Which of 12 crystals that contain aluminium has an effective electron mass of 0.34 mₑ, to within 0.02 mₑ, is determined by calculating one candidate after another with r2SCAN in VASP 6.6.1. Prior to these calculations, all structures had been relaxed with PBE.

Earlier calculations provide the band gap of every candidate, as summarised in the table below.

```
candidate,band gap (eV)
BaZrAl2O6 (P4/mmm),2.0
Al3Sb2As (Imm2),1.4
Mg4Al6SO12 (I-43m),4.6
Al5Ga2InN8 (P-42m),2.9
AlGaSe3 (R32),0.3
LaScAl2O6 (R32),4.2
Al2Ga2SbAs3 (Pm),0.6
Al2O3 (Ia-3),6.0
YAl2Ga3N6 (Cm),2.4
LuYAl2O6 (Pm),4.4
AlGaSbAs (Cm),0.7
YAl2InN4 (P3m1),1.8
```

The choice of the next candidate was guided by earlier results for crystals that contain aluminium, according to which the effective electron mass mostly rises with the band gap. For LaScAl2O6, the first candidate, the effective electron mass is calculated to be 2.19 mₑ. This result is too high, so a crystal with a smaller band gap is taken next: AlGaSe3, with a band gap of 0.3 eV. It gives 0.05 mₑ. Based on a straight line through the last two values, the target lies at a band gap of approximately 0.8 eV. The closest candidate not yet calculated is AlGaSbAs, at 0.7 eV, and its result is 0.15 mₑ. A straight line through the last two results places the target at a band gap of about 1.5 eV. Of the remaining candidates, Al3Sb2As (1.4 eV) comes closest and gives 0.38 mₑ. The search for a crystal with 0.34 mₑ was ended after four runs. The results indicate that such a crystal should have a band gap between 0.7 eV and 1.4 eV, yet the untried candidates all lie outside this range. The closest result is that of Al3Sb2As, 0.38 mₑ.